We search 8 crystals of space group I-4 for one with a band gap of 1.542 eV (to within 0.070 eV), calculating candidates one by one with AM05 in VASP. The crystal structures were relaxed beforehand with PBEsol. Each candidate's mean atomic mass is already available, as shown below.

\begin{tabular}{lr}
\hline
candidate & mean atomic mass (u) \\
\hline
CaMgW2Se8 & 89 \\
ZnAu2SnSe4 & 112 \\
Si4PbC5 & 38 \\
Ga2HgTe4 & 121 \\
Si4GeC5 & 25 \\
CaMgMo2Se8 & 74 \\
HfSi5N8 & 31 \\
Cu2ZnSnS4 & 55 \\
\hline
\end{tabular}

Earlier results for crystals of space group I-4 show that those with a higher mean atomic mass mostly have a smaller band gap, which guides our choice among them.

The first candidate is HfSi5N8, with a band gap of 3.385 eV.

To bring the value down, the search moves to a higher mean atomic mass and takes CaMgW2Se8 (89 u), which gives 0.000 eV.

By a linear estimate the target lies at a mean atomic mass of about 63 u. Cu2ZnSnS4 (55 u) is the nearest candidate left and gives 0.211 eV.

Since the value falls short, we try Si4PbC5, whose mean atomic mass is lower at 38 u. It gives 1.842 eV.

No crystal matching the target of 1.542 eV was found. Following the search rule, the results point to a mean atomic mass between 38 u and 55 u, yet no untried candidate lies in that interval. The closest result was for Si4PbC5, at 1.842 eV.